# Finding the pressure that gives Sr2RhO4 (I4/mmm) a target lattice parameter a

For Sr2RhO4 (I4/mmm), we search for the pressure that gives a lattice parameter a of 3.806 Å within 0.006 Å, using PET-OMat-S in UPET. For this question, the data set offers runs at 0, 5, 10 and 15 GPa and nowhere else.

The first run, at 0 GPa, gives 3.931 Å.

Because the value is too high and pressure usually shortens the lattice parameters, the search chooses 10 GPa next. That run returns 3.841 Å.

A linear estimate from the last two runs puts the target near 13.9 GPa. We run at 15 GPa, the closest setting available, and obtain 3.806 Å.

The result is close enough to the target, and no further run is needed.